This search goes through 11 crystals of space group P3m1 to find one with a Fermi velocity of 3.79 ×10⁵ m/s within 0.20 ×10⁵ m/s. The calculations use r2SCAN in VASP, one crystal at a time. The geometries were taken from an earlier relaxation with PBEsol.

Known values of the mean atomic mass for the candidates are collected in this table.

```json
[
  {"candidate": "Mn2PI", "mean atomic mass (u)": 66.94},
  {"candidate": "MnFeNi", "mean atomic mass (u)": 56.49},
  {"candidate": "CoNiPt", "mean atomic mass (u)": 104.24},
  {"candidate": "Hg2SbI", "mean atomic mass (u)": 162.46},
  {"candidate": "Hg2PI", "mean atomic mass (u)": 139.76},
  {"candidate": "NiAgPdSn", "mean atomic mass (u)": 97.92},
  {"candidate": "Hg2AsI", "mean atomic mass (u)": 150.75},
  {"candidate": "InPN2", "mean atomic mass (u)": 43.45},
  {"candidate": "HgSiBi2", "mean atomic mass (u)": 161.66},
  {"candidate": "Fe2NiPd", "mean atomic mass (u)": 69.20},
  {"candidate": "EuGeN2", "mean atomic mass (u)": 63.15}
]
```

The choice of candidates is guided by earlier results for crystals of space group P3m1, in which a higher mean atomic mass mostly came with a higher Fermi velocity.

We start with Mn2PI, which gives 1.87 ×10⁵ m/s. The result lies below the target. We therefore move to a higher mean atomic mass and calculate CoNiPt (104.24 u), which yields 3.83 ×10⁵ m/s. CoNiPt meets the target with 3.83 ×10⁵ m/s.